The density of Cu2Au (I4/mmm) should come to 12.804 g/cm³, give or take 0.004 g/cm³. We vary the strain along [110] under uniaxial stress and compute the density with PBE in SIESTA 5.4.2. We can only run the calculations at -1, -0.5, 0, +0.5 and +1 %.

We start at 0 %. The result is 12.783 g/cm³. So far the result is too low. We know that stretching a crystal usually lowers its density. This points to -1 %, which gives 12.824 g/cm³. A straight line through the last two points gives about -0.51 %. The nearest available setting is -0.5 %. It yields 12.804 g/cm³. The result meets the tolerance. We stop here.